# Finding the biaxial strain in the (001) plane that gives C (diamond) a target density

Here we search for the biaxial strain in the (001) plane that brings the density of C (diamond) to 3.495 g/cm³ within 0.009 g/cm³, using PBE+D3(BJ) in SIESTA. We can only run the calculation at the following settings: -2.25, -1.5, -0.75 and 0 %.

At 0 %, the starting point, the result is 3.478 g/cm³.

The current value is too low, and since stretching a crystal usually lowers its density, we choose -1.5 % for the next run. It yields 3.571 g/cm³.

Since the results at -1.5 % and 0 % are on opposite sides of the target, the next run is at -0.75 %, in between. It gives 3.524 g/cm³.

The settings -0.75 % and 0 % are neighbours, and 3.495 g/cm³ lies between their results. Since neither is close enough, we report 0 % as the nearest, with 3.478 g/cm³. A straight line between the two results would give 3.495 g/cm³ at about -0.28 %.